At what biaxial strain in the (001) plane does the mean nearest-neighbour distance of CdHgSeS (Pmm2) reach 2.591 Å, within 0.001 Å? We answer this with r2SCAN calculations in GPAW. The calculations can be done at 0, +1.2, +2.4 and +3.6 %. No other settings are available.

The first run, at +3.6 %, gives 2.603 Å. The last value was too high. Since stretching a crystal usually moves its atoms apart, the right move is toward +2.4 %. The result there is 2.597 Å. Draw a straight line through the last two results. It hits the target near +1.2 %. We run at +1.2 %, the closest setting we have, and get 2.591 Å. That is within the tolerance, so the search stops here.

Here are all the runs from above, in the order in which they were done.

```
strain (%),mean nearest-neighbour distance (Å)
3.6,2.603
2.4,2.597
1.2,2.591
```